The task is to find the share of Ga replaced by Al at which GaInN2 (P3m1) has a density of 5.305 g/cm³, within 0.050 g/cm³. Calculations with PET-OMat-S in UPET 0.3.1 provide the answer. You can run the calculation only at 0, 33.3, 66.7 and 100 %.

The first run, at 66.7 %, gives 5.675 g/cm³. This lies too high. To learn which way the value moves, a second run at 33.3 % follows, giving 6.016 g/cm³. The direction was wrong. A run at 100 %, on the opposite side, gives 5.321 g/cm³. This lies within the tolerance, so the search stops.